# Finding a crystal with a given volume per atom among crystals that contain iron

Goal: among 9 crystals that contain iron, a crystal with a volume per atom of 13.363 Å³ (within 0.200 Å³). Each candidate was run singly with PBEsol in SIESTA. Known beforehand, the mean atomic mass of each candidate is listed below.

```
candidate         mean atomic mass (u)
FeBi (Cmcm)                      132.4
Fe2PdPt (C2/m)                   103.3
FeSe (NiAs type)                  67.4
FeNi3 (I4/mmm)                    58.0
MgFeO2 (R-3m)                     28.0
Sr2FeH6 (Fm-3m)                   26.3
ZnFe2Ni (P4/mmm)                  58.9
Fe3SnC (Pm-3m)                    59.7
Fe2Co3Ni3 (P4mm)                  58.1
```

The next candidate was chosen using earlier results for crystals that contain iron, in which a higher mean atomic mass mostly came with a larger volume per atom. First candidate: FeNi3. Its volume per atom came out as 10.606 Å³. Since the value was too low, the next candidate needed a higher mean atomic mass. Fe2PdPt, at 103.3 u, was run and gave 13.418 Å³. The value fell within the tolerance, so the search ended with this crystal.